## Finding the share of Se replaced by P at which MgCdSe2 (P3m1) reaches a target lattice parameter c

Using SevenNet-l3i5 in SevenNet, we search for the share of Se replaced by P at which the lattice parameter c of MgCdSe2 (P3m1) equals 6.9940 Å to within 0.0020 Å. The only settings at which we can run the calculation are 0, 5.56, 12.5 and 25 %.

The first run, at 5.56 %, gives 6.9987 Å.

We are above the target and need a second point to see which way to go. At 12.5 % the calculation gives 6.9888 Å. The search ends without a setting that hits the target. The results for the neighbouring settings 5.56 % and 12.5 % bracket 6.9940 Å, but neither lies within the tolerance. Interpolating linearly between them, the target would be reached at about 8.9 %, while the closest actual result is that of 5.56 %, 6.9987 Å.